Finding the right biaxial strain in the (0001) plane for a target maximum zone-centre phonon frequency without LO shift in BeF2 (P3_121)

Using PBEsol in VASP, I looked for the biaxial strain in the (0001) plane at which the maximum zone-centre phonon frequency without LO shift of BeF2 (P3_121) equals 852 cm⁻¹ to within 1 cm⁻¹. Only the following settings could be computed: -0.75, 0, +0.75 and +1.5 %.

The first calculation, at 0 %, comes out at 859 cm⁻¹.

The result is too high, and I do not yet know which way to turn. At +1.5 %, I get 852 cm⁻¹. That result lies within the tolerance, so two runs were all it took.